Finding the strain along [11-20] under uniaxial stress that gives Ga4TeSe2S (R3m) a target mean nearest-neighbour distance

We look for the strain along [11-20] under uniaxial stress at which Ga4TeSe2S (R3m) has a mean nearest-neighbour distance of 2.456 Å, within 0.001 Å, and run PBE+D3(BJ) calculations in VASP to find it. Runs exist only at the following settings: -2.25, -1.5, -0.75 and 0 %.

At -0.75 %, the first calculation yields 2.463 Å. The value so far is too high. Since stretching a crystal usually moves its atoms apart, the search moves to -2.25 %, which gives 2.456 Å. This lies within the tolerance, so the search stops.